NbVO4 (P-42_1m): search over biaxial strain in the (110) plane for a target mean nearest-neighbour distance

Goal: a mean nearest-neighbour distance of 1.9314 Å (within 0.0020 Å) for NbVO4 (P-42_1m), to be reached by adjusting the biaxial strain in the (110) plane. All runs used PBEsol in VASP. Runs were possible only at -2.4, -1.6, -0.8 and 0 %.

The series began at -0.8 %, with a result of 1.9543 Å.

The value so far was too high. Since stretching a crystal usually moves its atoms apart, the next run used -2.4 %, on the side this pointed to, and gave 1.9324 Å.

This result was close enough to the target of 1.9314 Å, within the tolerance, and the search was finished.